A search among crystals of two elements for a chosen volume per atom

Among 12 crystals of two elements, I looked for one with a volume per atom of 10.2 Å³, within 0.5 Å³, calculating the volume per atom with RPBE+D4 in VASP for one candidate at a time. Below is the mean atomic mass of every candidate, which did not need to be calculated:

```
candidate    structure  mean atomic mass (u)
AlFe         CsCl type                  41.4
SiC             P6_3mc                  20.0
HgTe       zinc blende                 164.1
MnS          rock salt                  43.5
Au2Pb      cubic Laves                 200.4
Cu3Au       Cu3Au type                  96.9
Cu2O             Pn-3m                  47.7
InAs         rock salt                  94.9
CdS            WC type                  72.2
CdS          rock salt                  72.2
GaP           wurtzite                  50.3
SiC        zinc blende                  20.0
```

In earlier results for crystals of two elements, the mean atomic masses and volumes per atom mostly rise together, a higher mean atomic mass going with a larger volume per atom. I used this when choosing among the candidates. I began with Au2Pb, whose volume per atom came out as 21.4 Å³. This value is too high. A lower mean atomic mass was called for, so I chose Cu3Au, at 96.9 u, which gave 12.9 Å³. As the value was too high, I moved to CdS (WC type), whose mean atomic mass of 72.2 u is lower. It gave 20.5 Å³. The result for CdS (WC type) moved away from the target, against the rule of thumb, so the mean atomic mass is evidently not all that counts. I continued the search nonetheless. To bring the value down, the next crystal needed a lower mean atomic mass. I took SiC (P6_3mc), with 20.0 u, and the result was 10.1 Å³. This crystal is therefore the one sought, found after four runs.